Target: a band gap of 2.69 eV for La2SO2 (P-3m1), within 0.01 eV. Parameter: strain along [0001] under uniaxial stress. Method: LDA in CP2K 2026.2. The crystal structures had been relaxed with PBEsol before these calculations. Settings other than -2.4, -1.2, 0, +1.2 and +2.4 % cannot be run.

The search starts at 0 %, with a result of 2.79 eV.

As the value is too high and one run gives no direction, a second calculation is performed at -2.4 %, with the result 2.87 eV.

A straight line through the last two points meets the target at about +3.0 %, so the next run is at +2.4 %, the nearest available setting. It gives 2.69 eV.

This meets the target of 2.69 eV within the tolerance, and the search stops here.